At what pressure does the maximum zone-centre phonon frequency without LO shift of WMo2C3 (P-6m2) come to 750.7 cm⁻¹ (within 1.0 cm⁻¹)? To find out, we ran PBEsol calculations in the unnamed plane-wave code. Runs can only be done at the following settings: 0, 3, 6 and 9 GPa.

The first run, at 6 GPa, gives 742.3 cm⁻¹.

That is too low, and from one run we cannot tell which way to go, so the second run is at 9 GPa. It gives 750.8 cm⁻¹.

This is close enough to the target of 750.7 cm⁻¹, which ends the search after two runs.